A target density among crystals of space group R-3m

Among 13 crystals of space group R-3m, we look for one with a density of 2.98 g/cm³ within 0.50 g/cm³, calculating the density with r2SCAN in VASP 6.6.1 for one candidate at a time.

Each candidate comes with a known mean atomic mass, collected in the table below.

```
candidate	mean atomic mass (u)
LiInSe2	70
K2CdSe2O6	40
Zn2SbBr	83
Pd3Pb2Se2	127
Al3Rh	46
Ta5W2C7	97
ZrWN2	76
TiGeO4	31
RbKSn2O3	59
YSc2In2N5	48
ReW3	184
Sc2Hf2InN5	63
Cs2O	94
```

Among crystals of space group R-3m, a higher mean atomic mass mostly goes with a higher density, according to earlier results. The search uses this to pick the next candidate.

We calculate Ta5W2C7 first and obtain 14.70 g/cm³.

We continue with TiGeO4, whose mean atomic mass is lower at 31 u, because the last result is too high. This yields 2.26 g/cm³.

A linear estimate from the last two results places the target near a mean atomic mass of 35 u. The nearest remaining candidate is K2CdSe2O6 (40 u), which yields 4.14 g/cm³.

None of the untried candidates has a mean atomic mass between 31 u and 40 u, the range in which the results so far and the search rule place the wanted crystal. The search therefore ends after three runs without finding it. The closest value belongs to TiGeO4, at 2.26 g/cm³.